### Step by step: choosing the biaxial strain in the (010) plane for a wanted band gap in SiO2 (C2/c)

We searched for the biaxial strain in the (010) plane at which SiO2 (C2/c) had a band gap of 5.60 eV, allowing a deviation of 0.01 eV. All runs used PBE in GPAW. We could only run calculations at -1.6, -0.8, 0, +0.8 and +1.6 %, so we limited the search to these settings.

As a starting point we chose +0.8 %. The result was 5.49 eV.

The value was below the target, but a single run did not show the direction to move in. We tried +1.6 % next and got 5.43 eV.

From the last two points, a straight line gave about -0.67 % for the target. The nearest available setting was -0.8 %. It gave 5.60 eV.

This met the target of 5.60 eV within the tolerance, so we stopped.